# Which of the crystals of three elements has the wanted effective hole mass

Task: among 16 crystals of three elements, identify one whose effective hole mass is 0.58 mₑ to within 0.10 mₑ. The effective hole mass is obtained with PBEsol calculations in VASP, one crystal at a time. The crystal structures had previously been relaxed with PBE. For reference, earlier calculations provide the minimum direct gap of every candidate:

| candidate | structure | minimum direct gap (eV) |
|---|---|---|
| SiSnC2 | P6_3mc | 2.04 |
| MgZn3O4 | P-43m | 1.18 |
| Sc4In3N7 | C2/m | 1.65 |
| HgSiO3 | C2/m | 0.45 |
| LuAl3O6 | R3 | 4.79 |
| Rb2WO4 | spinel | 4.44 |
| Sc3InN4 | R-3m | 1.59 |
| HfSn3O8 | C2/m | 1.64 |
| Sc3Al2N5 | Immm | 0.99 |
| Ca3Br4F2 | I4/mmm | 4.07 |
| LuVO4 | I4_1/amd | 2.83 |
| BaSr3F8 | Pm-3m | 6.54 |
| Ga4AsP3 | Amm2 | 1.04 |
| Li7AgO4 | R-3m | 2.56 |
| Cd2SO4 | P2/c | 2.35 |
| Zn3Te2S | I-4m2 | 0.89 |

In earlier results for crystals of three elements, the minimum direct gap and effective hole mass mostly rise together, a larger minimum direct gap going with a larger effective hole mass. This shapes the choice.

First, Zn3Te2S: 0.19 mₑ. The result is too low, so a crystal with a larger minimum direct gap comes next: MgZn3O4, with a minimum direct gap of 1.18 eV. It gives 0.58 mₑ. This crystal therefore meets the requirement, which ends the search.